The task is to find which of 16 crystals that contain titanium has a mean nearest-neighbour distance of 2.655 Å, within 0.020 Å. The mean nearest-neighbour distance is calculated with r2SCAN in VASP, one candidate at a time. The table below gives the mean atomic mass of each candidate, which is known beforehand.

| candidate | structure | mean atomic mass (u) |
|---|---|---|
| TiRu2Mo | P4/mmm | 86.49 |
| Ti2VWS8 | Cmm2 | 48.92 |
| Ti3Cu2P6TeO24 | R3 | 26.89 |
| TiTa4Ru5 | P4/mmm | 127.70 |
| Ti2NiIr | Heusler | 86.66 |
| TiMo2N3 | P-6m2 | 46.96 |
| Zr2TiPb3O9 | Cmmm | 66.39 |
| Ti3V2Ge3 | P6_3/mcm | 57.92 |
| TiTa2Ru3 | P4/mmm | 118.83 |
| TiNb3N2 | Imm2 | 59.10 |
| ZrTiSi2 | Pmc2_1 | 48.82 |
| HfTiSe4 | Imma | 90.37 |
| ZrTi3Si2Ge2 | Pm | 54.53 |
| Ti5SeS3 | Cm | 46.05 |
| Sr2TiNbO6 | P4/mmm | 41.20 |
| TiMn2Ga5 | I4/mmm | 63.29 |

Earlier results for crystals that contain titanium show that those with a higher mean atomic mass mostly have a larger mean nearest-neighbour distance. This guides the choice of the next candidate.

We begin with TiTa4Ru5 and obtain 2.708 Å. To bring the value down, we move to a lower mean atomic mass and take TiTa2Ru3, at 118.83 u. The calculation gives 2.698 Å. A straight line through the last two points meets the target at a mean atomic mass of about 80.69 u. The nearest candidate left, TiRu2Mo with 86.49 u, gives 2.637 Å. The result meets the target of 2.655 Å within the tolerance, and this crystal is the one sought.